The question was which of 12 crystals of 5 elements had a mean nearest-neighbour distance of 2.16 Å, within 0.03 Å. We calculated the mean nearest-neighbour distance one candidate at a time, with PET-OMat-S in UPET 0.3.1.

The table below lists the known mean atomic mass of each candidate.

| candidate | mean atomic mass (u) |
|---|---|
| MgHf4ZnI2N6 (I4/mmm) | 81.53 |
| AlGa2InBi3As (Cm) | 122.89 |
| Al2Ga2SbAs2P (P2) | 62.00 |
| Al2Ga2Sb2AsP (Pm) | 67.85 |
| SrCaTaRuO6 (F-43m) | 50.57 |
| ScAlInBP4 (Cm) | 40.18 |
| CoNiPdPtSi8 (R3m) | 53.65 |
| AlInCuAuTe4 (I-4) | 114.09 |
| Ta2V2Si4As3P (I4mm) | 69.32 |
| Cu4Se3C4SN4 (R3m) | 39.20 |
| BaSr2Hf4PbO12 (I4/mmm) | 71.29 |
| Ba3NbGa3Si2O14 (P321) | 43.23 |

For crystals of 5 elements, earlier data linked mean atomic mass and mean nearest-neighbour distance. A higher mean atomic mass mostly came with a larger mean nearest-neighbour distance. That guided which candidate we tried.

First came Ta2V2Si4As3P. Its mean nearest-neighbour distance was 2.56 Å.

Above the target. A crystal with a lower mean atomic mass was needed. We took Cu4Se3C4SN4 (39.20 u), which gave 1.51 Å.

We drew a straight line through the last two results. It reached the target at a mean atomic mass of about 57.85 u. The closest remaining candidate was Al2Ga2SbAs2P (62.00 u). It gave 2.47 Å.

A linear estimate placed the target at a mean atomic mass of about 54.64 u. Among the remaining crystals, CoNiPdPtSi8 was closest at 53.65 u. It came out at 2.37 Å.

This was too high. We picked Ba3NbGa3Si2O14, with a lower mean atomic mass of 43.23 u. The result was 1.88 Å.

Fitting a straight line to the last two results gave a mean atomic mass of about 49.18 u. The next run was on SrCaTaRuO6, with 50.57 u. The value was 2.15 Å.

That was within the tolerance, so this crystal was the one sought. No more crystals were tried.